The question is at which share of Te replaced by Se the lattice parameter a of IrTe2 (C2/m) reaches 18.89 Å, within 0.07 Å. Calculations with PET-OMat-S in UPET answer it. Calculations are available only at 0, 16.7, 50, 83.3 and 100 %, so the answer must be chosen from these settings.

The search begins at 0 % with a value of 20.07 Å.

The opening run, at the outermost setting, returned a value that is too high. The remaining candidates all lie on one side of it, so 16.7 % follows, with a result of 19.85 Å.

A linear estimate from the last two results puts the target at about 90 %, so the run is made at 83.3 %, the closest setting available, and gives 18.87 Å.

This meets the target of 18.89 Å within the tolerance, and no further runs are needed.